The aim is to find, among 13 crystals with the cubic perovskite structure that contain hydrogen, a crystal whose maximum zone-centre phonon frequency without LO shift is 776.2 cm⁻¹, to within 30.0 cm⁻¹. Candidates are calculated one after the other using PBEsol in VASP 6.6.1. The table below gives the known mean atomic mass for each candidate.

```
candidate  mean atomic mass (u)
LiSrH3                     19.5
CsMoH3                     46.4
KSrH3                      25.9
CaFeH3                     19.8
CsCaH3                     35.2
KCuH3                      21.1
CsSrH3                     44.7
KSnH3                      32.2
KMnH3                      19.4
CaCuH3                     21.3
SrInH3                     41.1
SrCuH3                     30.8
KMgH3                      13.3
```

Among crystals with the cubic perovskite structure that contain hydrogen, a higher mean atomic mass has mostly gone with a lower maximum zone-centre phonon frequency without LO shift in earlier results. That is a useful guide for picking the next candidate.

1. The first crystal calculated is CsCaH3. Its maximum zone-centre phonon frequency without LO shift is 1046.1 cm⁻¹.
2. To bring the value down, a crystal with a higher mean atomic mass is needed. CsSrH3, with a mean atomic mass of 44.7 u, gives 1059.8 cm⁻¹.
3. CsSrH3 breaks the rule of thumb, moving away from the target. So the mean atomic mass is only a rough guide, and the search goes on from here. Since the result is above the target, a crystal with a higher mean atomic mass comes next. CsMoH3, at 46.4 u, gives 757.1 cm⁻¹.

The result falls within the tolerance, so this crystal is the answer and no more candidates need checking.